This search looks for the biaxial strain in the (100) plane giving TiSn3Se8 (P2/m) a mean nearest-neighbour distance of 2.650 Å, with a tolerance of 0.001 Å. Each run is an r2SCAN+D3(BJ) calculation in VASP 6.6.1. We can run at 0, +0.75, +1.5 and +2.25 % and at no other settings.

The first run, at 0 %, gives 2.639 Å. Because stretching a crystal usually moves its atoms apart, and the current value is too low, +0.75 % is the setting to try next. It gives 2.645 Å. By a linear estimate the target sits at about +1.37 %, so the next run is at the nearest available setting, +1.5 %. Result: 2.650 Å. Inside the tolerance, so no further runs are needed. Three runs in all.